Here the question is at which pressure the median optical transition energy of O (P4_2/mnm) comes to 15.30 eV (within 0.01 eV). Calculations with r2SCAN+D4 in VASP 6.6.1 provide the answer. Structural relaxation was carried out separately, with HSE06+D3, ahead of these calculations. Runs are available at 0, 2, 4, 6 and 8 GPa and at no other settings.

The first run, at 0 GPa, gives 15.14 eV.

Because the first run was already at a limit of the range and came out too low, the remaining choices all fall on one side. 4 GPa was next in line and produced 15.35 eV.

The target lies between the results at 0 GPa and 4 GPa, so we ran next at 2 GPa, between the two. It gives 15.30 eV.

The result falls within the tolerance, so this setting is the one we keep.